Tuning the band gap of Sc2AlInN4 (Pmmm) by biaxial strain in the (001) plane

At which biaxial strain in the (001) plane does the band gap of Sc2AlInN4 (Pmmm) equal 3.059 eV, within 0.004 eV? The question is answered by r2SCAN0 calculations in VASP 6.6.1. The crystal structures were relaxed beforehand with PBE, a different method from the one used for these values. Calculations can be carried out only at the following settings: -1.5, -0.75, 0, +0.75 and +1.5 %.

The initial run is made at 0 % and gives 3.030 eV. The result falls short of the target, but one run does not indicate the direction of change. A second run at -1.5 % gives 2.977 eV. The straight line through the two most recent points crosses the target at about +0.82 %. A run at +0.75 %, the nearest available setting, gives 3.047 eV. The last step went the right way but not far enough, so the next run is made further on, at +1.5 %. It gives 3.057 eV. As this is within the tolerance of the target value, no further runs were made. The search required four runs.